The question for HfO2 (P2_1/c) is at which strain along [100] under uniaxial stress its band gap reaches 3.995 eV, within 0.007 eV. We answer it with TPSS calculations in VASP. The atomic positions and cell shapes had already been relaxed with PBE before the present calculations. We cannot choose the setting freely, because runs are possible only at -3, -1.5, 0, +1.5 and +3 %.

At -3 %, the starting point, the result is 4.088 eV. Since the first run, made at the end of the range, gave a value that was too high, every setting that could lower it lies on the same side. We take -1.5 % next and find 4.050 eV. From a straight line through the two latest points, the target should lie near +0.7 %. The closest setting available, 0 %, yields 4.023 eV. A straight line through the last two runs reaches the target at about +1.6 %. The nearest setting available is +1.5 %, which gives 3.995 eV. With this value inside the tolerance, the search is complete after four runs.